Setting the effective hole mass of GaInSeS (single layer): a search over biaxial strain in its plane

Target: an effective hole mass of 2.845 mₑ for GaInSeS (single layer), within 0.010 mₑ. Variable: biaxial strain in its plane. Method: PBEsol in GPAW 26.7.0 with local orbitals. The calculations use structures relaxed earlier with r2SCAN. Runs are available only at -1, -0.5, 0, +0.5 and +1 %.

Run 1 at 0 % yields 2.816 mₑ. The result falls short of the target, but one point does not fix the direction. Second run at +1 %: 2.734 mₑ.

The last two runs, joined by a straight line, put the target near -0.35 %. The run at -0.5 %, the closest setting available, gives 2.882 mₑ. The search stops with no accepted setting. The results for -0.5 % and 0 %, which are neighbouring settings, enclose the target of 2.845 mₑ, but both miss the tolerance. 0 % gives the nearest value, 2.816 mₑ. A linear estimate places the target near -0.22 %.